For Pb (fcc), the pressure was sought at which the density equals 11.943 g/cm³, within 0.030 g/cm³. The answer was obtained from PBEsol calculations in GPAW. Runs can only be carried out at the following settings: 0, 1, 2 and 3 GPa.

A first run was made at 0 GPa and gave 11.524 g/cm³. The run so far gave a value that is too low, and pressure raises the density. This points towards 1 GPa, which was run next and gave 11.751 g/cm³.

By a linear estimate through the last two runs, about 1.8 GPa would be needed. At 2 GPa, the nearest setting available, 11.961 g/cm³ was obtained. The tolerance is met by this value, so the search was concluded.

For reference, the runs are collected in the table below, in order of execution.

| pressure (GPa) | density (g/cm³) |
|---|---|
| 0 | 11.524 |
| 1 | 11.751 |
| 2 | 11.961 |